# Tuning the lattice parameter a of Zn4SeS3 (P3m1) through the pressure

In this example we search for a value of the pressure. At that value, the lattice parameter a of Zn4SeS3 (P3m1) should be 3.817 Å, give or take 0.003 Å. We use Stillinger-Weber in LAMMPS 22 Jul 2025 for every run. Keep in mind that only a few settings are available. They are 0, 1.5, 3 and 4.5 GPa.

First we try 1.5 GPa. We obtain 3.855 Å. The current value is too high. Here the physics helps, since pressure usually shortens the lattice parameters. The next setting is therefore 3 GPa. It gives 3.834 Å. From the last two runs, a linear estimate gives about 4.2 GPa. The nearest available setting is 4.5 GPa. It yields 3.816 Å. This value lies within the tolerance. The search ends after three runs.